Search over biaxial strain in the (111) plane for the target mean nearest-neighbour distance of Ge (diamond)

For Ge (diamond), we vary the biaxial strain in the (111) plane and calculate the mean nearest-neighbour distance with PBEsol in Quantum ESPRESSO until it meets 2.4596 Å, within 0.0004 Å. The available runs cover 0, +1, +2 and +3 % and no other settings.

A first run at 0 % returns 2.4569 Å. The value so far is too low. Since stretching a crystal usually moves its atoms apart, the search moves to +2 %, which gives 2.4625 Å.

A straight line through the last two runs reaches the target at about +1.0 %. The nearest available setting is +1 %, which gives 2.4597 Å. The target of 2.4596 Å is met within the tolerance, so no further run is needed.